For Ba3Nb2ZnO9 (P-3m1), the question is which biaxial strain in the (0001) plane brings the maximum zone-centre phonon frequency without LO shift to 748.3 cm⁻¹, within 3.0 cm⁻¹. This is answered by calculations with PBE in the unnamed code. Runs are limited to -2.4, -1.2, 0, +1.2 and +2.4 %, and no intermediate settings are available.

The initial calculation at -2.4 % yields 784.6 cm⁻¹.
At the extreme setting used first, the value was too high. Settings on one side are therefore the only ones left, and 0 % was tried next. It gave 754.5 cm⁻¹.
The change was in the right direction but too small, so we move further to +1.2 % and obtain 740.9 cm⁻¹.
No setting meets the tolerance. The target of 748.3 cm⁻¹ lies between the results for the neighbouring settings 0 % and +1.2 %, but neither is close enough. The closer of the two is 0 %, with 754.5 cm⁻¹, and a straight line between the two results reaches the target at about +0.5 %.